The band gap of 13 crystals that contain zirconium is calculated one by one with BLYP (SIESTA 5.4.2) until one reaches 2.864 eV within 0.100 eV. Before the runs, all structures had been relaxed with PBE. Table of candidates with mean atomic mass, known in advance:

| candidate | mean atomic mass (u) |
|---|---|
| Zr3Ru2WSi3 (Amm2) | 83 |
| Zr3Ge3N8 (R3) | 43 |
| Ba4CaZr5O15 (Cmmm) | 51 |
| CaZrPN (R3m) | 44 |
| NaZr2HO5 (Cm) | 32 |
| Ba2ZrMnO6 (P4/mmm) | 52 |
| Zr3Al (Cu3Au type) | 75 |
| Li2ZrO3 (C2/c) | 26 |
| Ba4MgZr5O15 (Cmmm) | 51 |
| Zr3Hf4Mn (Pmm2) | 130 |
| NaLaZr2O6 (P4/mmm) | 44 |
| Zr3Si3N8 (R3) | 34 |
| ZrTi4N5 (R-3m) | 35 |

For crystals that contain zirconium, earlier results give a trend: where the mean atomic mass is higher, the band gap is mostly smaller. The choice of candidates follows this.

Start with ZrTi4N5: 0.000 eV. This is too low, so the next candidate has a lower mean atomic mass: Li2ZrO3, with 26 u. It gives 3.884 eV. From the last two results, linearly, target at mean atomic mass ≈ 28 u. NaZr2HO5 comes closest with 32 u and gives 2.814 eV. That meets the target of 2.864 eV, so this crystal is the one looked for. Stopped after three runs.